We want to know the strain along [11-20] under uniaxial stress for which the density of AlInP2 (R3m) comes to 3.71 g/cm³ within 0.01 g/cm³. Calculations with r2SCAN, carried out in the unnamed code, will tell us. You are limited to the settings -2.4, -1.2, 0, +1.2 and +2.4 %, and no runs can be made at values in between.

Our first run is at −1.2 %, and it comes out at 3.69 g/cm³. Our current result is too low, and we know that stretching a crystal usually lowers its density. This tells us which side of the range to search, and the next run, with −2.4 %, gives 3.71 g/cm³. The result is within the accepted tolerance, so we can stop.